The aim was to find, among 10 crystals that contain calcium, a crystal with a Debye temperature of 187.0 K within 20.0 K. Calculations used PET-OMat-S+D3(BJ) in UPET, one candidate after another.

We list below the mean nearest-neighbour distance of each candidate. The values come from earlier calculations.

| candidate | structure | mean nearest-neighbour distance (Å) |
|---|---|---|
| CaH2 | fluorite | 2.32 |
| Cs5SrCaP3 | I-4m2 | 3.42 |
| Sr2CaGa3Sn3H3 | R3 | 2.17 |
| Ca3BiCl3 | Pm-3m | 2.99 |
| CaLiSb | P4/nmm | 2.91 |
| Ca6GeO8 | Fm-3m | 2.18 |
| CaLiH3 | cubic perovskite | 1.92 |
| CaMg2Se3 | P-3m1 | 2.76 |
| Cs2Ca2BrCl5 | I4/mmm | 2.94 |
| CaMg2S3 | P-3m1 | 2.63 |

For crystals that contain calcium, earlier results show that the Debye temperature is mostly lower where the mean nearest-neighbour distance is larger. The search made use of this.

1. The first candidate is CaLiSb. Its Debye temperature is 318.6 K.
2. The value is too high. The next candidate, Ca3BiCl3, has a larger mean nearest-neighbour distance of 2.99 Å and gives 248.0 K.
3. The result exceeds the target. Cs5SrCaP3, with its larger mean nearest-neighbour distance of 3.42 Å, gives 166.5 K.

The search ends here with no result. The mean nearest-neighbour distance sought lies between 2.99 Å and 3.42 Å, as follows from the computed values and the search rule. None of the uncomputed candidates falls in this window. The closest result remains that of Cs5SrCaP3, at 166.5 K, against a target of 187.0 K.